We looked for the biaxial strain in the (001) plane at which the volume per atom of Si3GeO8 (P2/m) comes to 8.349 Å³, give or take 0.010 Å³. All runs were done with PET-OMat-S in UPET 0.3.1. Runs exist for -1, 0, +1 and +2 % and for no other settings.

At 0 %, the first result is 8.453 Å³.

So far the result is too high. We know that stretching a crystal usually gives it more volume, so the search moves to -1 %. That run gives 8.355 Å³. That result is within the tolerance, which ends the search.